The task: find the biaxial strain in the (111) plane at which TaC (rock salt) has a volume per atom of 10.764 Å³, to within 0.020 Å³. Each run is a PBEsol calculation in ABINIT. Keep in mind that runs can be done at -3.6, -2.4, -1.2 and 0 % and nowhere in between.

The first run, at 0 %, gives 10.937 Å³. Because stretching a crystal usually gives it more volume, a value that is too high points to -2.4 %. That run gives 10.603 Å³. A linear estimate from the last two runs points to about -1.2 %, so we run at -1.2 %, the closest setting, and get 10.768 Å³. That is close enough to 10.764 Å³, so we stop.